# Crystals that contain sulfur: looking for a chosen maximum zone-centre phonon frequency without LO shift

We look for a crystal with a maximum zone-centre phonon frequency without LO shift of 224 cm⁻¹, give or take 8 cm⁻¹, among 12 crystals that contain sulfur. The maximum zone-centre phonon frequency without LO shift is computed for one candidate after another, with CHGNet 0.3.0+D3(BJ) in the chgnet package. We already have the mean nearest-neighbour distance for all candidates from earlier calculations. Here they are:

```json
[
  {"candidate": "InS (R3m)", "mean nearest-neighbour distance (Å)": 2.542},
  {"candidate": "Cd2SeS (P-4m2)", "mean nearest-neighbour distance (Å)": 2.567},
  {"candidate": "Cd2SeS (P3m1)", "mean nearest-neighbour distance (Å)": 2.571},
  {"candidate": "CdS (wurtzite)", "mean nearest-neighbour distance (Å)": 2.541},
  {"candidate": "MgZnSeS (P3m1)", "mean nearest-neighbour distance (Å)": 2.382},
  {"candidate": "AgBiS2 (R-3m)", "mean nearest-neighbour distance (Å)": 2.755},
  {"candidate": "HC5SIO (P2_1/c)", "mean nearest-neighbour distance (Å)": 1.401},
  {"candidate": "InS (P-6m2)", "mean nearest-neighbour distance (Å)": 2.542},
  {"candidate": "GaS (P-6m2)", "mean nearest-neighbour distance (Å)": 2.343},
  {"candidate": "ZnS (wurtzite)", "mean nearest-neighbour distance (Å)": 2.332},
  {"candidate": "HfS2 (CdI2 type)", "mean nearest-neighbour distance (Å)": 2.534},
  {"candidate": "W3MoS8 (P-6m2)", "mean nearest-neighbour distance (Å)": 2.411}
]
```

Among crystals that contain sulfur, a larger mean nearest-neighbour distance has mostly gone with a lower maximum zone-centre phonon frequency without LO shift in earlier results. We use that to guide the choice.

The search begins with InS (R3m). Its maximum zone-centre phonon frequency without LO shift is 235 cm⁻¹.

The value lies above the target, and Cd2SeS (P-4m2), whose mean nearest-neighbour distance of 2.567 Å is larger, is tried next. The result is 223 cm⁻¹.

That fits the target of 224 cm⁻¹, so this crystal is the answer.